Finding the pressure that gives AlGa3As2N2 (P3m1) a chosen lattice parameter a

The task is to find the pressure that brings the lattice parameter a of AlGa3As2N2 (P3m1) to 3.5339 Å, within 0.0060 Å. Each run is a PBE calculation in CP2K 2026.2. Only the settings 0, 2.5, 5, 7.5 and 10 GPa are open to us.

The starting point is 0 GPa. There the value is 3.6362 Å. So far the value is too high. We know that pressure usually shortens the lattice parameters. The search therefore moves to 5 GPa. The result is 3.5656 Å. By a linear estimate, the target lies at about 7.2 GPa. The nearest setting available is 7.5 GPa, which yields 3.5353 Å. The target is reached at 7.5 GPa, with 3.5353 Å. This took three runs.

For reference, the next table gathers all of these runs in the order in which they were done.

```
pressure (GPa)   a (Å)
0               3.6362
5               3.5656
7.5             3.5353
```